Among 8 crystals of two elements, one with a band gap of 2.83 eV, within 0.10 eV, was sought. Candidates were calculated one after another with QSGW, using VASP 6.6.1. Structural relaxation had been done beforehand with PBEsol. The candidates are listed below with their known mean atomic mass.

```
candidate  structure  mean atomic mass (u)
CdS         wurtzite                 72.23
TlCl       rock salt                119.91
MgO        rock salt                 20.15
Ga2O3           R-3c                 37.49
ZnS         wurtzite                 48.72
Y2Se3          P-3m1                 82.95
ZnO        rock salt                 40.69
In2O3           R-3c                 55.53
```

For crystals of two elements, earlier results indicated that the band gap was mostly smaller where the mean atomic mass was higher. This rule guided the search.

1. The calculation for Ga2O3, the starting candidate, gave 5.99 eV.
2. The result was too high, so a crystal with a higher mean atomic mass was taken next: Y2Se3, whose mean atomic mass is 82.95 u. It gave 2.22 eV.
3. Taking a linear estimate through the two latest results, the target corresponded to a mean atomic mass of about 75.59 u. CdS came nearest with 72.23 u and gave 2.87 eV.

This crystal matched the target of 2.83 eV, and the search was ended after three runs.